Finding the strain along [1-100] under uniaxial stress that gives Si (P6_3/mmc) a chosen uniaxial stress

The question is which strain along [1-100] under uniaxial stress brings the uniaxial stress of Si (P6_3/mmc) to 0.9 GPa, within 0.2 GPa. Calculations with SCC-DFTB in DFTB+ answer it. The set of possible settings is limited to -1, -0.5, +0.5 and +1 %.

First setting: +1 %. Result: 1.6 GPa.

So far the result is too high. Since more stretching needs more tensile stress, the next setting is +0.5 %. It gave 0.8 GPa.

This meets the target of 0.9 GPa within the tolerance. The search stops after two runs.

Exactly 0.9 GPa corresponds to about +0.562 %, by interpolation between runs.